I sought, among 10 crystals of space group P-3m1 that contain oxygen, a crystal with a minimum direct gap of 2.0 eV within 0.1 eV. The minimum direct gap was computed with LDA in GPAW, one candidate at a time. The atomic positions and cell shapes are those obtained by an earlier relaxation with PBE. To guide the search, I use the mean atomic mass, which is known for all candidates and given below.

| candidate | mean atomic mass (u) |
|---|---|
| LaSc2BiO6 | 53 |
| LaLu2YO6 | 67 |
| HfSiO4 | 45 |
| Lu2Ge2O5 | 64 |
| TiSiO4 | 23 |
| SrHfAl2O6 | 42 |
| LuYAl2O6 | 41 |
| LaAl2BiO6 | 50 |
| Mg2ZnO3 | 27 |
| ZrSiO4 | 31 |

In earlier results for crystals of space group P-3m1 that contain oxygen, the mean atomic mass and the minimum direct gap have mostly moved in opposite directions, a higher mean atomic mass going with a smaller minimum direct gap. I follow this trend in picking the next candidate. The search starts with SrHfAl2O6. Its minimum direct gap is 2.7 eV. This is too high, so I turned to a crystal with a higher mean atomic mass: LaSc2BiO6, whose mean atomic mass is 53 u. It gives 2.0 eV. That matches the target of 2.0 eV, and the search among the crystals is complete.